The candidates are 9 crystals of space group Cmcm that contain aluminium. The goal is a mean nearest-neighbour distance of 2.6686 Å, within 0.0400 Å. We calculate the mean nearest-neighbour distance of one candidate after another, with r2SCAN in VASP 6.6.1. Known values of the mean atomic mass for all candidates:

```
candidate	mean atomic mass (u)
AlRe3	146.4
Al2SiO5	20.3
AlIn3Te4	110.2
AlNi	42.8
Al3CoNiCu	43.7
Al2In	56.3
TiAl	37.4
Hf3AlC	114.9
VAlO4	23.7
```

Earlier results for crystals of space group Cmcm that contain aluminium show that a higher mean atomic mass mostly goes with a larger mean nearest-neighbour distance. We use this to choose.

1. AlIn3Te4 is calculated first. Its mean nearest-neighbour distance is 2.8435 Å.
2. This is too high, so we need a lower mean atomic mass. Al2In has 56.3 u. Its result is 2.8458 Å.
3. Al2In went the wrong way, against the rule of thumb. The mean atomic mass alone does not decide the result. We continue. We need a lower mean atomic mass and take TiAl, with 37.4 u. It returns 2.6447 Å.

The result meets 2.6686 Å. This is the crystal we sought, found after three runs.